At which biaxial strain in the (0001) plane does InN (wurtzite) reach a volume per atom of 15.548 Å³, within 0.040 Å³? PET-OMAD-S calculations in UPET answer this. The search is restricted to the settings 0, +1.5, +3 and +4.5 %.

First, at +1.5 %, the result is 15.822 Å³. The value is too high. Since stretching a crystal usually gives it more volume, the next setting is 0 %, which gives 15.531 Å³. This lies within the tolerance. Done after two runs. An interpolation between the runs gives about +0.09 % for exactly 15.548 Å³.